The aim is to find the pressure at which ZrHfTi2Si4 (Pmmm) has a lattice parameter b of 4.2944 Å, within 0.0200 Å. Each run is an r2SCAN calculation in VASP. Calculations are limited to 0, 5, 10 and 20 GPa.

Run 1, at 0 GPa: 4.5434 Å.

Value too high. The correction follows from the fact that pressure usually shortens the lattice parameters, so 10 GPa is run next and gives 4.2972 Å. This matches the target within tolerance. Two runs in total.